## Which biaxial strain in the (001) plane gives BaAg2Se2 (I4/mmm) the wanted in-plane stress

Goal: find the biaxial strain in the (001) plane at which the in-plane stress of BaAg2Se2 (I4/mmm) reaches 1.45 GPa, within 0.20 GPa. Calculations with PBE in GPAW are used to answer this. We can run at -2, -1, +1 and +2 %, with nothing in between.

At +1 %, the first calculation returns 0.76 GPa.

With the value too low and the fact that more stretching needs more tensile stress, +2 % is the next setting to run. It yields 1.44 GPa.

Close enough to 1.45 GPa. Done after two runs.